This problem asks for the pressure that brings the lattice parameter a of Na2La2Ti3O10 (I4/mmm) to 3.806 Å, within 0.003 Å. Each run is a PBEsol calculation in VASP 6.6.1. Calculations can be carried out only at the following settings: 0, 2, 4 and 8 GPa.

At 0 GPa, the first calculation yields 3.829 Å. With the value too high, the choice of the next setting follows from physics: pressure usually shortens the lattice parameters. The run at 2 GPa gives 3.815 Å. Taking the last two runs and assuming a straight line, the target is expected near 3.3 GPa. The nearest possible setting is 4 GPa, and it gives 3.801 Å. No available setting meets the target of 3.806 Å. The neighbouring settings 2 GPa and 4 GPa bracket it, yet both results fall outside the tolerance. The nearest is 4 GPa, at 3.801 Å, and linear interpolation between the two places the target at about 3.3 GPa.